The goal is a mean nearest-neighbour distance of 2.1217 Å, within 0.0400 Å. We test 13 crystals of space group Cm one by one, using PBEsol in VASP 6.6.1. The mean atomic mass is known for every candidate. It is listed below.

| candidate | mean atomic mass (u) |
|---|---|
| Ga3InSb2AsP | 84.2 |
| GeSn3Te2Se2 | 105.2 |
| Mg3Pb3Se2S4 | 81.7 |
| SiSn2C | 69.4 |
| Al4Sb3P | 63.0 |
| AlSbN2 | 44.2 |
| Al6GaAs6P | 50.9 |
| Bi3SbTe4Se2 | 141.7 |
| Sc2GaN3 | 33.6 |
| NbVSe5 | 77.0 |
| Tl2Bi2TeSe3 | 148.9 |
| In4Ag6AuPd | 117.5 |
| Li2HgSiTeSe3 | 75.9 |

For crystals of space group Cm, mean atomic mass and mean nearest-neighbour distance mostly rise together in earlier results. A higher mean atomic mass therefore suggests a larger mean nearest-neighbour distance.

We start with AlSbN2. It gives 1.9154 Å.

Below the target, the search moves to a higher mean atomic mass and takes SiSn2C (69.4 u). This gives 2.1422 Å.

The tolerance is met. The search is complete after two runs.